Using Elk with PBE, I determine at which biaxial strain in the (0001) plane the density of states near the Fermi level of HfMoN2 (P-6m2) is 0.352 states/eV per atom, to within 0.002 states/eV per atom. My calculations are restricted to the settings -4.5, -3, -1.5 and 0 %, so I cannot evaluate any value in between.

The first run, at 0 %, gives 0.444 states/eV per atom. The first run, at the extreme end of the available settings, gave a result that was too high, so only the settings on one side of it remain. I continue with -3 %, which gives 0.352 states/eV per atom. This is within the tolerance, so I stop here.